We want the biaxial strain in the (11-20) plane that brings the volume per atom of Hf3Sn3N8 (R-3m) to 13.480 Å³, to within 0.040 Å³. Calculations with PET-MAD-S 1.6 in UPET are used to find it. In this workflow the setting can take the values -2, -1, 0, +1 and +2 % and nothing in between.

Our first setting is 0 %. The result is 13.111 Å³. The next run uses +1 %. It was chosen because the value so far is too low and because stretching a crystal usually gives it more volume. The result is 13.297 Å³. A straight line through the last two runs reaches the target at about +2.0 %. The nearest setting available is +2 %, which gives 13.488 Å³. That is close enough to 13.480 Å³ to fall within the tolerance, and the search stops after three runs.